This entry seeks, among 9 films with (100) faces, one with an ionisation energy of 6.4 eV, within 0.2 eV. The ionisation energy is calculated for one candidate at a time with HSE06@PBE in GPAW. All structures were first relaxed with PBEsol.

Below, the band gap of each candidate is given as found in earlier calculations.

| candidate | crystal structure | film | band gap (eV) |
|---|---|---|---|
| CaHgF4(100) | Cmmm | 10.9 Å | 3.86 |
| GaInN2(100) | Pmn2_1 | 6.7 Å | 1.92 |
| In3AsP2(100) | I-4m2 | 8.4 Å | 1.72 |
| Ga3SbAs2(100) | C2 | 18.5 Å | 1.21 |
| ZrGeO4(100) | Cmmm | 6.5 Å | 3.40 |
| Si5Ge(100) | I-4m2 | 7.7 Å, H-capped | 1.88 |
| AlGa2As3(100) | Imm2 | 6.0 Å | 0.83 |
| AlGa2P3(100) | Imm2 | 5.8 Å | 1.09 |
| Sr2ZrHfO6(100) | I4/m | 5.7 Å | 5.09 |

In earlier results for films with (100) faces, crystals whose band gap is larger mostly had a higher ionisation energy. The search follows this rule within the family.

For ZrGeO4(100), the first candidate, the calculation gives 9.2 eV. Too high a value calls for a smaller band gap. The candidate AlGa2P3(100), with 1.09 eV, is calculated next and gives 6.0 eV. On a straight line through the previous two results, the target falls at a band gap of about 1.38 eV. Next is Ga3SbAs2(100) (1.21 eV), giving 5.0 eV. Ga3SbAs2(100) does not follow the rule of thumb: its result lies further from the target. The band gap is only part of the picture. With the result too low, GaInN2(100) is chosen for its larger band gap of 1.92 eV. It returns 6.3 eV. That value meets the target of 6.4 eV, so this crystal is the one looked for.